Among 11 films with (100) faces that contain phosphorus, one with a surface energy of 1.8 J/m², within 0.1 J/m², is sought. Calculations use SevenNet-l3i5 in SevenNet 0.13.0, for one candidate at a time. Earlier calculations provide the mean nearest-neighbour distance for each candidate, as listed in the table.

| candidate | crystal structure | film | mean nearest-neighbour distance (Å) |
|---|---|---|---|
| CaCo2P2(100) | I4/mmm | 7.6 Å | 2.28 |
| CoP(100) | Pnma | 7.5 Å | 2.20 |
| Al2Ga3AsP4(100) | Imm2 | 5.9 Å | 2.36 |
| BaNi2AsP(100) | I4mm | 5.9 Å | 2.43 |
| SrSnP(100) | P4/nmm | 4.3 Å | 2.61 |
| AlGa2In3P6(100) | C2 | 12.0 Å | 2.42 |
| MnCo2WP2(100) | Pmn2_1 | 3.5 Å | 2.27 |
| Ba2Sr2P2O(100) | I4/mmm | 12.1 Å | 2.82 |
| CrP(100) | Pnma | 8.0 Å | 2.27 |
| NaMnP(100) | P4/nmm | 9.4 Å | 2.48 |
| Co2ReWP2(100) | Pmn2_1 | 3.8 Å | 2.32 |

For films with (100) faces that contain phosphorus, a larger mean nearest-neighbour distance mostly goes with a lower surface energy. The search uses this trend to pick candidates. The first candidate is Ba2Sr2P2O(100). Its surface energy comes out at 0.6 J/m². The result is too low. We turn to a smaller mean nearest-neighbour distance and choose NaMnP(100) (2.48 Å). It yields 0.8 J/m². The value falls short of the target. A smaller mean nearest-neighbour distance is called for. CoP(100) has 2.20 Å and gives 1.7 J/m². This is the crystal that was looked for. The search took three runs.